The task is to find, among 11 crystals that contain tantalum, a crystal with a volume per atom of 17.829 Å³, give or take 0.200 Å³. Calculations with PBE+D3(BJ), carried out in the unnamed code, are made for one candidate after another. For each candidate, the mean atomic mass is known in advance, as shown in the following table.

| candidate | mean atomic mass (u) |
|---|---|
| TaS2 (fluorite) | 81.7 |
| TaW3Se4S4 (P3m1) | 98.0 |
| Ta2PdSe5 (Cmcm) | 107.9 |
| TaPtS4 (P2/m) | 84.0 |
| Ta2NiS5 (Cmcm) | 72.6 |
| HfTaSi2O8 (C2/m) | 45.3 |
| TaReS4 (P-6m2) | 82.6 |
| Ta2Se3S (P3m1) | 105.1 |
| HfTaTe2Se2 (Cm) | 128.8 |
| Ta2CuP3F3 (Cm) | 63.9 |
| TaSeS (P3m1) | 97.3 |

Earlier results for crystals that contain tantalum show that those with a higher mean atomic mass mostly have a larger volume per atom as well. This trend guides the choice of which candidate to try next. Taking HfTaTe2Se2 first, we obtain 24.685 Å³. Being above the target, the result points toward a lower mean atomic mass, so we calculate TaS2 (81.7 u) and find 17.762 Å³. With that, the search is over, since this crystal matches the target within the tolerance after two runs.